We want to find the biaxial strain in the (110) plane at which LiCl (rock salt) has a mean nearest-neighbour distance of 2.52 Å, give or take 0.01 Å. The runs use r2SCAN in GPAW. The set of settings that can be run is fixed to -3, -1.5, 0, +1.5 and +3 %.

We start at 0 % and get 2.56 Å. Running −3 % next gives 2.48 Å. This setting was chosen because the value was too high and stretching a crystal usually moves its atoms apart. Going by a straight line through the two latest results, the target should be at roughly −1.5 %. So we take −1.5 %, the nearest available, and obtain 2.52 Å. The result falls within the tolerance, which completes the search.

Here is the full list of runs described above, from first to last.

```
strain (%)  mean nearest-neighbour distance (Å)
0                                          2.56
−3                                         2.48
−1.5                                       2.52
```